The volume per atom of SrCaCu2O4 (I4/mmm) is to be brought to 12.63 Å³, within 0.02 Å³, by a suitable choice of biaxial strain in the (001) plane. The calculations use PBE in Quantum ESPRESSO. Calculations can be run only at the settings -1, -0.5, 0, +0.5 and +1 %, so the answer has to be taken from among these values.

The search starts at 0 %, with a result of 12.84 Å³. Here the value is too high, and stretching a crystal usually gives it more volume. This points to -1 % as the next setting, which yields 12.64 Å³. Since this falls within the tolerance, the search is complete after two runs.